**Finding the biaxial strain in the (0001) plane at which SiO2 (P3_221) attains a chosen minimum optical phonon frequency**

This section concerns the biaxial strain in the (0001) plane needed for the minimum optical phonon frequency of SiO2 (P3_221) to reach 124 cm⁻¹, within a tolerance of 2 cm⁻¹. I ran PBE calculations in VASP 6.6.1 at successive settings. Calculations can be carried out only at the following settings: -2, -1, 0, +1 and +2 %.

The first run, at 0 %, gave 113 cm⁻¹. With the result below the target and no direction yet known, I tried -1 % next, which gave 116 cm⁻¹. The value moved toward the target without reaching it. I therefore continued to -2 % and obtained 125 cm⁻¹. With this value inside the tolerance, I stopped the search after three runs in total. Between the computed settings, 124 cm⁻¹ would be reached exactly at approximately -1.89 %.